Search over share of W replaced by Ta for a wanted formation energy of HfWN2 (P-6)

Using SevenNet 0.13.0 with SevenNet-0, the search determines the share of W replaced by Ta at which the formation energy of HfWN2 (P-6) equals -0.7982 eV/atom, within a tolerance of 0.0200 eV/atom. The available settings are 0, 33.3, 66.7 and 100 %, and runs at any other setting are not possible.

A first calculation at 100 % yields -1.2586 eV/atom. With the starting setting at the edge of what is available and its result below the target, the search can only proceed in one direction. It moves to 33.3 %, where the calculation returns -0.9264 eV/atom.

A straight line through the last two runs reaches the target at about 8 %. The nearest available setting is 0 %, which gives -0.7885 eV/atom. Since the result falls inside the tolerance, the search is complete after three runs.